**Tuning the volume per atom of RbK3Te4Se (Imm2) by biaxial strain in the (001) plane**

For RbK3Te4Se (Imm2), we need the biaxial strain in the (001) plane at which its volume per atom comes to 42.74 Å³ within 0.05 Å³. We find it with PBE runs in GPAW. Any run has to use one of -1.5, -1, -0.5 and 0 %.

First, at 0 %: 43.41 Å³.

So far the result is too high. Given that stretching a crystal usually gives it more volume, −1 % is the natural next step, and it gives 42.76 Å³. Since this falls within the tolerance, no further run is needed.